Target: an effective electron mass of 0.488 mₑ within 0.040 mₑ, among 8 crystals of space group I-4 that contain phosphorus. Each candidate is calculated in turn with PBE in VASP.

Earlier calculations give the band gap of each candidate:

```
candidate,band gap (eV)
Ga5AsP4,1.29
AlPO4,5.65
GaPO4,4.64
BPO4,7.26
ScPS4,1.52
VBi2PO8,2.31
BeCdSi2P4,1.37
Zn2SiGeP4,1.17
```

Among crystals of space group I-4 that contain phosphorus, those with a larger band gap have mostly had a larger effective electron mass in earlier results, which guides the search.

For GaPO4, the first candidate, effective electron mass is 0.573 mₑ. The value is above the target, so the next candidate has a smaller band gap. This is ScPS4 (1.52 eV), which gives 1.229 mₑ. Against the rule of thumb, the result for ScPS4 moved away from the target. Band gap alone does not decide it. Search continues. Since the value is too high, the next candidate has a smaller band gap: Zn2SiGeP4 with 1.17 eV, giving 0.479 mₑ. Match found after three runs: this crystal meets 0.488 mₑ within tolerance.